## Setting the mean nearest-neighbour distance of Zn2Be (Amm2) through the biaxial strain in the (100) plane

This workflow searches for the biaxial strain in the (100) plane that brings the mean nearest-neighbour distance of Zn2Be (Amm2) to 2.5246 Å (tolerance 0.0004 Å). Each run is a PBE calculation in VASP 6.6.1. Runs are possible at -1, -0.5, 0, +0.5 and +1 % and at no other setting.

At 0 %, the initial run yields 2.5222 Å. Because stretching a crystal usually moves its atoms apart and the current value is too low, the workflow selects +1 % as the next setting. It returns 2.5261 Å.

Drawing a straight line through the two most recent points suggests about +0.62 %. The closest setting that can be used is +0.5 %, yielding 2.5247 Å. This meets the target of 2.5246 Å within the tolerance, which concludes the search.